This search sought the biaxial strain in the (0001) plane giving ZnGeN2 (R3m) an in-plane stress of -6.7 GPa, within 0.6 GPa. All runs used LDA with VASP. Runs were possible only at -1.6, -0.8, +0.8 and +1.6 %.

The search started at -0.8 %, which gave -3.2 GPa. The value so far was too high. Since more stretching needs more tensile stress, the next run used -1.6 %, which gave -6.5 GPa. That met the target of -6.7 GPa within the tolerance, which closed the search.